Search over strain along [100] under uniaxial stress for a target transverse strain of Si2Ge (C2/m)

The question here is at which strain along [100] under uniaxial stress the transverse strain of Si2Ge (C2/m) comes within 0.1 % of 0.4 %. I answered it with PBE calculations in GPAW. My runs can be set up at -3, -1.5, +1.5 and +3 % and nowhere else.

My first run was at +1.5 %, and the result is -0.3 %.

The current value is too low. From physics, a crystal that is stretched in one direction usually shrinks across it. The next setting is therefore -1.5 %, and there the value is 0.3 %. That is close enough to 0.4 %. The search ends at -1.5 %, with 0.3 %.